The task is to find the strain along [001] under uniaxial stress that gives V6SiGe (Pm-3) a transverse strain of -0.394 % within 0.040 %. Each run is a PET-OMat-S calculation in UPET. Calculations can only be done at -1, -0.5, +0.5 and +1 %.

A first calculation at -0.5 % returns 0.172 %. So far the value is too high. The next setting follows from the fact that a crystal that is stretched in one direction usually shrinks across it, which points to +1 %. Its result is -0.371 %. That meets the target within the tolerance, and the search ends there.